### Pressure as a means of setting the minimum direct gap of Li3P (P6_3/mmc)

This section determines the pressure at which Li3P (P6_3/mmc) attains a minimum direct gap of 1.812 eV, within 0.009 eV, using LDA calculations carried out in ABINIT 10.8.3. Calculations are available at 0, 3, 6 and 9 GPa and at no other settings.

The search opens with a run at 0 GPa, which gives 1.994 eV. Too high a value from the first run, made at the end of the available range, leaves only one direction open. The next run therefore uses 3 GPa and gives 1.931 eV. The linear estimate from the last two runs is about 8.7 GPa, and the nearest available setting, 9 GPa, yields 1.816 eV. Here the result agrees with the target of 1.812 eV to within the tolerance, and the search closes after three runs.